## The effective electron mass of crystals of space group Cmmm: locating a chosen value

Here 11 crystals of space group Cmmm are searched for an effective electron mass of 0.341 mₑ, within 0.040 mₑ, with one candidate at a time calculated by PBEsol in Quantum ESPRESSO. Earlier calculations provide the minimum direct gap for every candidate, as collected in the following table.

```
candidate   minimum direct gap (eV)
Hf3TiO8                        1.73
La2YAl3O9                      3.43
Ba2CaTi3O9                     1.95
Na2YTe2F                       1.19
YScGaN3                        0.51
Mg3ZnSe4                       0.65
YSc2InN4                       0.71
ScPO4                          1.22
LiLa4AuO8                      1.76
ZrSnO4                         2.11
CaCdF4                         4.45
```

Among crystals of space group Cmmm, a larger minimum direct gap has mostly gone with a larger effective electron mass in earlier results, and this guides the search. To begin with, LiLa4AuO8 is calculated and yields 1.253 mₑ. With the result above the target, YScGaN3 is chosen for its smaller minimum direct gap of 0.51 eV. It gives 0.227 mₑ. A straight line through the last two results puts the target at a minimum direct gap of about 0.65 eV. Of those left, Mg3ZnSe4 comes nearest (0.65 eV), and it gives 0.243 mₑ. The value falls short, so the choice falls on a larger minimum direct gap: Na2YTe2F (1.19 eV) yields 0.321 mₑ. Since this is within the tolerance of the target value, this crystal is the one that was looked for, found after four runs.